## Searching crystals of space group P31m for a wanted Debye temperature

The task is to find, among 9 crystals of space group P31m, a crystal with a Debye temperature of 340 K within 6 K. We calculate one candidate after another with PET-OMAD-S, using UPET 0.3.1. For every candidate, the mean atomic mass is already known. The table shows these values.

```
candidate,mean atomic mass (u)
In6PN5,66
GaIn5N6,61
GaIn5P6,69
Al2GaAg3S6,53
Al2GaIn3N6,46
AlGa2In3As6,80
LiAl3Ag2Te6,89
GaIn5As6,91
Sr3Zn6SbAs5,77
```

Earlier results show a trend for crystals of space group P31m. When their mean atomic mass is higher, their Debye temperature is mostly lower, so I let this guide the choice.

The search opens with LiAl3Ag2Te6, which gives 174 K.

To raise the result, we look for a crystal with a lower mean atomic mass. GaIn5N6, at 61 u, gives 394 K.

A straight line through the last two results places the target at a mean atomic mass of about 68 u. Of the remaining candidates, GaIn5P6 comes closest (69 u), and it gives 297 K.

The last two results suggest, by a straight line, a mean atomic mass of about 65 u for the target. Among the candidates left, In6PN5 (66 u) is nearest, and its result is 343 K.

The result falls within the tolerance, so this is the crystal the search is after.